Screening crystals of space group P4/mmm by density

The task is to find which of 14 crystals of space group P4/mmm has a density of 5.52 g/cm³, within 0.40 g/cm³. The density is calculated with PBEsol in VASP 6.6.1, one candidate at a time. For every candidate the mean atomic mass is already known, and the table below lists it.

| candidate | mean atomic mass (u) |
|---|---|
| KBaI2Br | 102.0 |
| LiMg14BiO16 | 25.4 |
| CoRuSi2 | 54.0 |
| La2VFeO6 | 48.1 |
| TiZn2Ni | 59.3 |
| TaNb2Mo3 | 109.1 |
| Co2NiPt | 92.9 |
| Mn6ZnGeC2 | 49.2 |
| Mg4As2Te | 53.5 |
| Ba2MnZnO4 | 57.4 |
| BaCaZr2O6 | 45.6 |
| NbPb2BiO6 | 81.2 |
| Al2CuPt3 | 117.1 |
| InCu | 89.2 |

The choice is guided by what earlier results show for crystals of space group P4/mmm: a higher mean atomic mass usually comes with a higher density. Starting with InCu, we find a density of 8.86 g/cm³. This is too high, so the next candidate should have a lower mean atomic mass: TiZn2Ni, with a mean atomic mass of 59.3 u. It gives 7.47 g/cm³. Too high. Following the rule of thumb, we choose La2VFeO6, whose mean atomic mass of 48.1 u is lower, and find 7.11 g/cm³. Since the value is too high, the next candidate is LiMg14BiO16, with a lower mean atomic mass of 25.4 u. Its result is 4.24 g/cm³. Joining the last two results by a straight line, we expect the target at a mean atomic mass of about 35.5 u. Among those left, BaCaZr2O6 (45.6 u) is nearest and gives 5.33 g/cm³. With this, the crystal that matches the target of 5.52 g/cm³ has been found.